Screening crystals that contain tin for a given band gap

Which of 11 crystals that contain tin has a band gap of 3.13 eV, within 0.10 eV? The band gap is calculated with PBE in the unnamed code, one candidate at a time. Before starting, the mean atomic mass of each crystal is available, as follows.

| candidate | mean atomic mass (u) |
|---|---|
| GeSnO3 (R32) | 48 |
| CdSnTeS (R3m) | 98 |
| Si4Ge2SnC (P3m1) | 49 |
| ZrNiSn (half-Heusler) | 90 |
| Si3Sn2Pb3 (Pm) | 118 |
| Sn4PbTe4Se (I4mm) | 127 |
| SnSiO4 (I-4) | 35 |
| Ge4Sn2TeSeS4 (Amm2) | 72 |
| Tl2SnCl6 (Fm-3m) | 82 |
| Si2Ge3Sn6Pb (C2) | 99 |
| CdSnP2 (I-42d) | 73 |

In earlier results for crystals that contain tin, a smaller band gap was mostly found together with a higher mean atomic mass. This steers the choice.

1. For GeSnO3, taken first, the calculated band gap is 0.66 eV.
2. That is below the target. Moved to a lower mean atomic mass with SnSiO4, at 35 u. Result: 3.20 eV.

Match found: this is the crystal that was looked for. Search closed.